**Finding the biaxial strain in the (001) plane that gives Zn3SeS2 (I-4m2) its wanted mean nearest-neighbour distance**

Calculations with r2SCAN in VASP tell us at which biaxial strain in the (001) plane the mean nearest-neighbour distance of Zn3SeS2 (I-4m2) equals 2.356 Å within 0.001 Å. The available runs use -1.5, -1, -0.5 and 0 %, and nothing lies in between.

At 0 %, the first calculation yields 2.359 Å.

The current result is too high. Since stretching a crystal usually moves its atoms apart, the next run moves to -0.5 %, which gives 2.356 Å.

The search ends after two runs, at -0.5 %, where the value of 2.356 Å meets the target of 2.356 Å.